Selecting a crystal from the crystals that contain carbon by its density of states at the Fermi level

The aim was to identify, among 11 crystals that contain carbon, a crystal whose density of states at the Fermi level is 0.33 states/eV per atom to within 0.01 states/eV per atom, with each candidate calculated in turn by LDA (VWN) in FLEUR. Structural relaxation preceded these calculations and was done with PBEsol.

The following table lists the mean atomic mass, already known, for each of the candidates.

| candidate | structure | mean atomic mass (u) |
|---|---|---|
| ErNbC2 | R-3m | 71 |
| TaVMoC3 | P3m1 | 61 |
| TiTaVC3 | P3m1 | 53 |
| YNbC2 | R-3m | 51 |
| ZrNbC2 | R-3m | 52 |
| LuNbC2 | R-3m | 73 |
| TiC | P6_3mc | 30 |
| Ti2CN | P4/mmm | 30 |
| TaVWC3 | P3m1 | 75 |
| TaNbVC3 | P3m1 | 60 |
| ScNbC2 | R-3m | 40 |

Earlier results for crystals that contain carbon show that those with a higher mean atomic mass mostly have a higher density of states at the Fermi level. This guides the choice among the candidates.

A first calculation for TiC gives 0.14 states/eV per atom.

The value lies below the target, and the next candidate, ScNbC2, has a higher mean atomic mass of 40 u. It yields 0.16 states/eV per atom.

With the result below the target, we turned to ZrNbC2, whose mean atomic mass of 52 u is higher, and found 0.33 states/eV per atom.

With this result, the search has found the crystal it was looking for, after three runs.